## Finding the isotropic strain at which MoP (CsCl type) reaches a target shortest interatomic distance

At which isotropic strain does the shortest interatomic distance of MoP (CsCl type) reach 2.661 Å, within 0.008 Å? Calculations with PBEsol in the unnamed plane-wave code are used to find it. Only the settings -1.47, 0, +1.48, +3.14, +4.51 and +4.58 % are available for runs.

Run 1, at 0 %: 2.577 Å. Stretching the lattice lengthens the bonds. With the value too low, +4.51 % is the next setting, and it yields 2.693 Å. The last two results, joined by a straight line, reach the target at about +3.266 %. At +3.14 %, the nearest available setting, the result is 2.657 Å. This matches the target within tolerance. Three runs in total.